To find which of 9 films that contain cadmium reaches an ionisation energy of 6.92 eV within 0.05 eV, the candidates are calculated one by one with r2SCAN+D3(BJ) in VASP 6.6.1. Structural relaxation had already been done with PBE, and the calculations use those structures.

From earlier calculations, the band gap is available for every candidate. These values appear in the table that follows.

```
candidate        crystal structure                    film  band gap (eV)
MgCd4Se5(11-20)                R3m                   8.7 Å           1.95
BaCdSbF(100)                P4/nmm                   4.6 Å           0.98
CdS(11-20)               NiAs type                   7.6 Å           1.99
ZnCd2S3(100)                 I-4m2                   8.1 Å           2.18
CdHgTeSe(11-20)                  –  9 Å, Te at the surface           1.46
HgCdSe2(11-20)                   –  9 Å, Se at the surface           1.35
CdSO4(100)                  Pmn2_1                  13.2 Å           3.39
CdHgSeS(11-20)                   –   9 Å, S at the surface           1.42
CdHg4Se5(100)                I-4m2                   4.4 Å           1.45
```

As earlier results for films that contain cadmium show, those with a larger band gap tend to have a higher ionisation energy, which serves as a guide in choosing candidates.

For MgCd4Se5(11-20), the first candidate, the ionisation energy comes out as 6.12 eV.

Too low a result points to a larger band gap, and ZnCd2S3(100), at 2.18 eV, is calculated next, yielding 6.23 eV.

To bring the value up, the next candidate is CdSO4(100), whose band gap is larger at 3.39 eV. The result is 8.01 eV.

Taken together, the three runs narrow the expected band gap of the wanted crystal to the range between 2.18 eV and 3.39 eV, with 6.92 eV as the aim. None of the candidates not yet tried lies in that range, so the search stops here. The closest value obtained was 6.23 eV, for ZnCd2S3(100).